The search concerned YScAlInN4 (Cm): at which strain along [001] under uniaxial stress would its mean nearest-neighbour distance be 2.1375 Å, within 0.0009 Å? It was carried out with PBE in VASP. Only the settings -2.4, -1.2, 0, +1.2 and +2.4 % were open to calculation.

A first run was made at 0 %. It gave 2.1429 Å. The value was too high. Since one run alone did not indicate the direction, a second one followed at −1.2 %, giving 2.1481 Å. A straight line through the last two runs reached the target at about +1.2 %. The nearest available setting was +1.2 %, which gave 2.1396 Å. The last step had gone the right way but not far enough, so the next run went further, to +2.4 %, and gave 2.1374 Å. The result was therefore close enough to the target of 2.1375 Å, and no further runs were made.